Among 9 crystals that contain tantalum, which one reaches a formation energy of -0.452 eV/atom, within 0.050 eV/atom? Calculations with PET-MAD-S 1.6 in UPET go through them one at a time.

For every candidate, earlier calculations provide the mean nearest-neighbour distance, listed below.

| candidate | structure | mean nearest-neighbour distance (Å) |
|---|---|---|
| ScTaP2 | P-6m2 | 2.5599 |
| K4TaAlCl12 | R-3m | 2.5254 |
| TaW2SiGe5 | Cm | 2.6754 |
| LiTaS3 | R3c | 2.3561 |
| TaAl6Cu | P4/mmm | 2.7388 |
| TaNb2V3N6 | P-6 | 1.9674 |
| Ta4WC5 | Immm | 2.2137 |
| Ta3NbC2 | P3m1 | 2.1923 |
| Ta2Ag | Cmmm | 2.7759 |

The choice is guided by a trend seen earlier for crystals that contain tantalum: those with a larger mean nearest-neighbour distance tend to have a higher formation energy.

The first candidate is Ta2Ag, with a formation energy of 0.305 eV/atom. That is too high, so a crystal with a smaller mean nearest-neighbour distance is next: K4TaAlCl12, whose mean nearest-neighbour distance is 2.5254 Å. It gives -1.969 eV/atom. Using a linear estimate, a mean nearest-neighbour distance of about 2.6925 Å should hit the target. The best match left is TaW2SiGe5, with 2.6754 Å, and its result is 0.000 eV/atom. A linear estimate from the last two results points to a mean nearest-neighbour distance of about 2.6410 Å. The closest remaining candidate is ScTaP2 (2.5599 Å), which gives -1.172 eV/atom. The results so far, together with the search rule, narrow the wanted mean nearest-neighbour distance to between 2.5599 Å and 2.6754 Å. Unfortunately, no candidate left to try falls there, so the search ends here. The closest value we saw was 0.000 eV/atom, for TaW2SiGe5.